Searching crystals that contain indium for a wanted mean nearest-neighbour distance

The task here is to pick out, from 9 crystals that contain indium, one with a mean nearest-neighbour distance of 2.22 Å to within 0.02 Å. The mean nearest-neighbour distance is calculated one crystal after another, using r2SCAN in VASP.

Each candidate's mean atomic mass is already available. The list:

| candidate | mean atomic mass (u) |
|---|---|
| In4SbAs3 (Cm) | 100.7 |
| TiInN2 (P4/mmm) | 47.7 |
| Ga3InP4 (Pm-3m) | 56.0 |
| In2CdTe4 (P1) | 121.8 |
| InCd2CuS4 (I-42m) | 66.4 |
| LaInO (P4/nmm) | 89.9 |
| Zr2InAgO6 (I-42m) | 50.1 |
| In4BiSbP2 (Pm) | 106.5 |
| InAg9AuSn (P4mm) | 116.8 |

Past results on crystals that contain indium point one way. A higher mean atomic mass usually comes with a larger mean nearest-neighbour distance, and that helps decide what to try.

1. The first run is for InAg9AuSn: 2.92 Å.
2. The result is above the target, so the next candidate should have a lower mean atomic mass. TiInN2 has 47.7 u and comes out at 2.22 Å.

This result fits, so this crystal is the answer and the search ends.